The objective was a uniaxial stress of 3.253 GPa (tolerance 0.600 GPa) for HfTiNb2O8 (Cmm2), adjusted through the strain along [001] under uniaxial stress. Runs were done in MACE 0.3.16 with MACE-MPA-0. The available runs covered -3, -1.5, +1.5 and +3 %, and nothing in between or beyond.

Run one was done at -1.5 % and gave -3.064 GPa. Because more stretching needs more tensile stress, and because the value so far was too low, the search continued with +3 %. This run gave 5.590 GPa.

A straight line through the last two runs reached the target at about +1.8 %. The nearest available setting was +1.5 %, which gave 2.841 GPa. The tolerance was met, and the search ended here.